Calculations with PET-MAD-S 1.6+D3(BJ) in UPET were used to locate the share of Te replaced by Se at which the density of AgInTe2 (I-42d) came to 5.839 g/cm³, within 0.009 g/cm³. Only the settings 0, 25, 50, 75 and 100 % were available for the calculations.

A first calculation was performed at 100 % and yielded 5.750 g/cm³. Since the opening run at an outermost setting fell short of the target, the search continued on the one remaining side, with 75 %, which yielded 5.833 g/cm³. The result was accordingly accepted as matching the target of 5.839 g/cm³, and the search was stopped.